Which of 11 crystals that contain gallium has a band gap of 0.65 eV, within 0.07 eV? The band gap is calculated with LDA in SIESTA, one candidate at a time.

Earlier calculations give the formation energy of each candidate:

<table>
<tr><th>candidate</th><th>structure</th><th>formation energy (eV/atom)</th></tr>
<tr><td>Al4Ga4Sb5As3</td><td>P3m1</td><td>-0.21</td></tr>
<tr><td>GaS</td><td>R-3m</td><td>-0.75</td></tr>
<tr><td>GaAgTeSe</td><td>Cm</td><td>-0.10</td></tr>
<tr><td>LiGaTe2</td><td>I-42d</td><td>-0.58</td></tr>
<tr><td>Al4GaN5</td><td>R3m</td><td>-1.71</td></tr>
<tr><td>Ga2Sb2As3P</td><td>Pm</td><td>-0.05</td></tr>
<tr><td>Ga2In3AsN4</td><td>R3m</td><td>-0.31</td></tr>
<tr><td>GaInTeSe</td><td>P-6m2</td><td>-0.41</td></tr>
<tr><td>Ga7As3N4</td><td>R3m</td><td>-0.34</td></tr>
<tr><td>ZnGaAu</td><td>half-Heusler</td><td>-0.12</td></tr>
<tr><td>GaInN2</td><td>R-3m</td><td>-0.33</td></tr>
</table>

Among crystals that contain gallium, a higher formation energy mostly goes with lower values of band gap, according to earlier results. The search uses this.

The search starts with Al4GaN5: 2.86 eV.

This is above the target. A candidate with a higher formation energy should help, and LiGaTe2 has one, at -0.58 eV/atom. Its result is 1.74 eV.

The value is too high, so Ga2Sb2As3P is tried next for its higher formation energy of -0.05 eV/atom. It gives 0.61 eV.

This crystal is the one looked for, found after three runs.